Out of 11 point defects in crystals that contain oxygen, which one comes to a substitution energy of 2.06 eV, within 0.30 eV? We check the candidates one after another with r2SCAN+rVV10 in the unnamed plane-wave code. Earlier calculations already give the change in volume per atom of each candidate, as listed below.

| candidate | crystal structure | defect | change in volume (%) |
|---|---|---|---|
| Sc2O3 | C2/m | Se-doped, cell of 45 atoms | 3.3 |
| GeNi2O4 | spinel | P-doped, cell of 56 atoms | 2.2 |
| In2Si2O7 | Fd-3m | Zn-doped, cell of 44 atoms | -0.8 |
| PbTiO3 | P4mm | Sr-doped, cell of 40 atoms | 8.8 |
| ThSeO | P4/nmm | S-doped, cell of 24 atoms | -0.8 |
| ZnO | wurtzite | P-doped, cell of 48 atoms | 0.9 |
| ZrSiO4 | I4_1/amd | Ge-doped, cell of 36 atoms | 1.3 |
| Pt2Bi2O7 | Fd-3m | Cd-doped, cell of 44 atoms | -1.4 |
| Mg2Al3GaO8 | R-3m | Ge-doped, cell of 28 atoms | 2.9 |
| V2O5 | Pmmn | Se-doped, cell of 28 atoms | 8.3 |
| ZnAl2O4 | spinel | Se-doped, cell of 56 atoms | 2.1 |

Earlier results for point defects in crystals that contain oxygen offer a useful guide: those with a larger change in volume per atom mostly have a higher substitution energy as well. We start with Sr-doped PbTiO3, which comes out at 6.17 eV. That is too high, so the next pick has a smaller change in volume per atom: Se-doped Sc2O3, at 3.3 %. It gives 5.77 eV. The result is above the target, so we turn to a crystal with a smaller change in volume per atom, namely Zn-doped In2Si2O7 (-0.8 %), which gives 1.95 eV. That matches the target of 2.06 eV, so this crystal is the one the search was after.